# Candidates among crystals that contain gallium for a required band gap

Among 15 crystals that contain gallium, a crystal with a band gap of 2.0 eV (tolerance 0.2 eV) is sought. Candidates are calculated one after the other with r2SCAN using the unnamed plane-wave code. The table below lists the candidates together with their mean nearest-neighbour distance, as obtained in earlier calculations.

| candidate | mean nearest-neighbour distance (Å) |
|---|---|
| Ga2In2AsP3 (Cmm2) | 2.44 |
| MgGaInO4 (R3m) | 1.98 |
| Ga4In4As7P (Pm) | 2.49 |
| Zn3Ga3Sb2AsS3 (Cm) | 2.41 |
| GaInO3 (R3m) | 1.99 |
| AlGa2As2N (P3m1) | 2.20 |
| Ga2In4Sb5As (P3m1) | 2.70 |
| HfGaNi (P-62m) | 2.55 |
| GaIn3Sb2As2 (Fmm2) | 2.61 |
| ScGaO3 (R3c) | 1.96 |
| GaCuAg5Sn (Amm2) | 2.84 |
| Al4GaP5 (Imm2) | 2.37 |
| Ba5SrGaBiO2 (Pmm2) | 2.90 |
| Al5Ga3N8 (Pm) | 1.90 |
| Sc2GaP3 (P-6m2) | 2.64 |

Among crystals that contain gallium, those with a larger mean nearest-neighbour distance have mostly been found to have a smaller band gap. The choice is guided accordingly. The search is begun with Ga2In2AsP3, for which 1.0 eV is obtained. Since the result is too low, a smaller mean nearest-neighbour distance is required. The candidate Al4GaP5 (2.37 Å) gives 1.9 eV. This is the crystal that was sought, and the search ends after two runs.